A worked search: density across crystals that contain cadmium

The task is to find a crystal with a density of 5.696 g/cm³ among 10 crystals that contain cadmium. A result within 0.200 g/cm³ counts. We run r2SCAN-L in VASP, one candidate at a time. Below is the known mean atomic mass of each candidate.

| candidate | structure | mean atomic mass (u) |
|---|---|---|
| MgCdS2 | P-3m1 | 50.2 |
| Cd2Pt | antifluorite | 140.0 |
| Cd3TeS2 | P3m1 | 88.2 |
| Ga2CdGeAs4 | I-42m | 78.0 |
| Zn4CdSe3S2 | I-4m2 | 67.5 |
| Mg4CdSe3S2 | I-4m2 | 51.1 |
| CdCuAgGeTe4 | I-4 | 108.4 |
| Ga2CdSiAs4 | I-42m | 72.5 |
| CdAg2GeTe4 | I-42m | 113.9 |
| Cd4CuPt | P4/mmm | 118.0 |

Among crystals that contain cadmium, a higher mean atomic mass mostly goes with a higher density. This guides our choice.

We begin with Zn4CdSe3S2. Its calculated density is 4.952 g/cm³. With the result below the target, the search moved to Ga2CdGeAs4, whose mean atomic mass is higher at 78.0 u, and obtained 5.333 g/cm³. From a straight line through the last two results, we expect the target near a mean atomic mass of 88.0 u. Among those left, Cd3TeS2 is nearest, with 88.2 u. There we get 5.102 g/cm³. The value for Cd3TeS2 went the wrong way. A rule of thumb is only a tendency. Clearly the mean atomic mass is not the whole story. We keep searching. To bring the value up, the next candidate has a higher mean atomic mass: CdCuAgGeTe4 (108.4 u). The result is 5.848 g/cm³. So this is the crystal that matches the target of 5.696 g/cm³. The search ends.